Which of 10 films with (11-20) faces has a net spin moment per atom of 0.809 μB, within 0.060 μB? We calculate the net spin moment per atom one candidate at a time with PBEsol in VASP. The table shows the mean nearest-neighbour distance of every candidate, taken from earlier calculations.

| candidate | crystal structure | film | mean nearest-neighbour distance (Å) |
|---|---|---|---|
| KTiSe2(11-20) | R3m | 5.6 Å | 2.66 |
| HfTiN2(11-20) | P-6m2 | 6.0 Å | 2.02 |
| CoAg(11-20) | WC type | 4.0 Å | 2.43 |
| CsTmS2(11-20) | R-3m | 4.0 Å | 2.79 |
| NbVN2(11-20) | P-6m2 | 5.7 Å | 1.97 |
| MnSb(11-20) | NiAs type | 8.0 Å | 2.65 |
| CrB2(11-20) | P6/mmm | 7.4 Å | 1.87 |
| CoPdO2(11-20) | R-3m | 7.0 Å | 1.88 |
| RbGdS2(11-20) | R-3m | 6.1 Å | 2.81 |
| NaPrS2(11-20) | R-3m | 4.1 Å | 2.64 |

Earlier results for films with (11-20) faces show that those with a larger mean nearest-neighbour distance mostly have a larger net spin moment per atom, and this guides the choice. First we calculate CrB2(11-20) and obtain 0.120 μB. To bring the value up, we take CoAg(11-20), a crystal with a larger mean nearest-neighbour distance of 2.43 Å. The result is 0.902 μB. Too high. We therefore turn to HfTiN2(11-20), whose mean nearest-neighbour distance is smaller at 2.02 Å, and obtain 0.160 μB. The search ends without a match. The results so far and the rule that guides the search place the wanted crystal at a mean nearest-neighbour distance between 2.02 Å and 2.43 Å, but none of the untried candidates falls in that range. The closest result is that of CoAg(11-20), at 0.902 μB.